### The formation energy of crystals of space group P1 that contain phosphorus: looking for a match

Which of 9 crystals of space group P1 that contain phosphorus has a formation energy of -0.4347 eV/atom, within 0.0200 eV/atom? The formation energy is calculated with r2SCAN in VASP 6.6.1, one candidate at a time.

As a guide, the following table gives the mean atomic mass of each crystal, already known.

| candidate | mean atomic mass (u) |
|---|---|
| Hg2GeSnBi3P | 156.30 |
| Ga6In6Sb9As2P | 99.33 |
| Al5InSbAs3P2 | 54.85 |
| Hg2GeSnSb3P | 123.60 |
| Al2GaInSbP3 | 56.65 |
| Hg2GeSnAs3P | 106.03 |
| Zn4AsPH2O10 | 29.41 |
| Al2Ga4AsP5 | 46.89 |
| Ga5InAs5P | 72.42 |

In crystals of space group P1 that contain phosphorus, as earlier calculations show, a higher mean atomic mass mostly coincides with a higher formation energy. The search takes this tendency as its guide.

Calculated first, Hg2GeSnSb3P has a formation energy of 0.0534 eV/atom.

The result exceeds the target, and the search turns to a lower mean atomic mass. The choice is Ga6In6Sb9As2P, at 99.33 u, which yields -0.2540 eV/atom.

Linear estimation gives a mean atomic mass of about 85.06 u for the target. Among the candidates left, Ga5InAs5P lies nearest at 72.42 u, and its result is -0.4374 eV/atom.

This is the crystal the search was meant to find, and it took three runs to reach it.